Searching crystals that contain fluorine for a wanted band gap

Out of 13 crystals that contain fluorine, which one has a band gap of 7.34 eV (within 0.20 eV)? To find out, we calculated the band gap for the candidates one after the other, using PBE in VASP 6.6.1.

Earlier calculations give us the formation energy of each candidate, listed in the following table.

| candidate | structure | formation energy (eV/atom) |
|---|---|---|
| Ga4P3F3 | C2 | −1.045 |
| Cs3CoF6 | Fm-3m | −2.406 |
| CaHF | half-Heusler | −2.225 |
| Ca3BeF8 | Cmmm | −3.464 |
| KCrF3 | C2/m | −2.499 |
| Ba2Sn2N3F3 | Cm | −1.196 |
| BaFeSbF | P4/nmm | −1.630 |
| ZnCdPt2F12 | P-1 | −1.698 |
| Li3Ag2F5 | Immm | −2.059 |
| CaBPF10 | P-62m | −2.996 |
| Ba3PbF8 | Pm-3m | −3.530 |
| BaGaCuF6 | P312 | −2.651 |
| BaPbF4 | R-3m | −3.125 |

To pick candidates, we used a trend from earlier results for crystals that contain fluorine. There, a higher formation energy mostly comes with a smaller band gap.

We started with CaHF, which gives 4.68 eV. Since this is too low, the next candidate should have a lower formation energy. We chose CaBPF10 (−2.996 eV/atom) and got 7.21 eV. This crystal fits the target of 7.34 eV, and the search ends after two runs.